### Adjusting biaxial strain in the (111) plane to reach a target band gap in ZnS (zinc blende)

For ZnS (zinc blende), the biaxial strain in the (111) plane is varied until the band gap comes to 2.279 eV within 0.005 eV, with each run calculated by WC in SIESTA. At present, the calculations can be carried out at -2, -1, 0, +1 and +2 % only.

A first run at 0 % comes out at 2.232 eV. As the value is below the target and the direction is not yet known, a run at −1 % follows. The result is 2.264 eV. Since the value moved the right way but fell short, −2 % is tried next, with a result of 2.277 eV. With this result inside the tolerance, no further runs are needed.